Target: a minimum direct gap of 0.433 eV, within 0.100 eV. Candidates: 12 crystals of space group R3. Method: PBE in CP2K, one candidate per run. All calculations start from structures relaxed earlier with PBEsol. Known beforehand for all candidates is the mean atomic mass, given here:

```
candidate       mean atomic mass (u)
ScAl2BiO6                         40
Sc2GaInSe6                        75
Ti3Si3N8                          24
Li2NbVO6                          25
Li2Ta3NbAg2O12                    53
Ce2SnPbO6                         70
Mg2HfSnO6                         44
ScAlGaInS6                        45
KLiBi2O6                          56
GaInBi2O6                         70
NaLiHfMoO6                        40
Li2VBiO6                          37
```

Previous results on crystals of space group R3 indicate that the minimum direct gap is mostly smaller when the mean atomic mass is higher. This trend directs the search. The calculation for ScAl2BiO6 comes first and yields 2.865 eV. Too high. A crystal with a higher mean atomic mass is chosen, Sc2GaInSe6 (75 u), and gives 0.481 eV. The crystal meets the criterion, so no further candidate is needed. Total: two runs.